Calculations with PBE in CP2K 2026.2 are used to determine the strain along [001] under uniaxial stress at which Sn2SeS (Pmm2) has a mean nearest-neighbour distance of 2.8728 Å, within 0.0010 Å. Calculations are available only at -1.5, -0.75, 0, +0.75 and +1.5 %, so the question can be answered only for these settings.

A first calculation is made at -1.5 % and gives 2.8946 Å. Because the opening run at the extreme end of the range already produced a value above the target, the search could move in one direction only. At -0.75 % the result was 2.8881 Å.

A straight line through the last two runs reaches the target at about +1.02 %. The nearest available setting is +0.75 %, which gives 2.8734 Å. With this value inside the tolerance, no further runs are needed.